## A crystal of the required band gap among crystals of space group P-4m2 that contain phosphorus

Using WC in GPAW, we calculated the band gap of one candidate at a time, looking among 8 crystals of space group P-4m2 that contain phosphorus for a value of 1.093 eV within 0.040 eV. Each candidate's volume per atom had been calculated earlier. The values were as follows.

\begin{tabular}{lr}
\hline
candidate & volume per atom (Å³) \\
\hline
Ga2AsP & 21.8 \\
Al2AsP & 21.7 \\
AlB3P4 & 13.5 \\
GaBP2 & 15.7 \\
AlBP2 & 15.7 \\
AlIn3P4 & 24.0 \\
Al3GaAs2P2 & 21.7 \\
AlGa3P4 & 20.6 \\
\hline
\end{tabular}

Earlier data on crystals of space group P-4m2 that contain phosphorus showed a larger volume per atom mostly paired with a larger band gap. The next candidate was chosen with this in mind.

Starting with Ga2AsP, we found a band gap of 0.926 eV. The last value fell short of the target, so AlIn3P4, with its larger volume per atom of 24.0 Å³, was calculated next, giving 1.056 eV. This crystal met the target within the tolerance, and the search ended after two runs.